# Thickness of a film with (11-20) faces as a means of setting the electron affinity of BN (wurtzite)

Using Quantum ESPRESSO and PBE, a series of runs was performed on BN (wurtzite) to locate the thickness of a film with (11-20) faces at which its electron affinity equals 2.68 eV within 0.04 eV. Calculations are available only at 3.8, 6.4, 8.9 and 11.5 Å.

A first calculation at 3.8 Å gives a value of 4.02 eV.

With the first run at the outermost setting and its value too high, only settings on the opposite side are left to consider. The next run, at 8.9 Å, gives 2.79 eV.

The last step went in the right direction but not far enough, so the next run is at 11.5 Å, which gives 2.70 eV.

The tolerance is satisfied with this run, which concludes the search after three runs.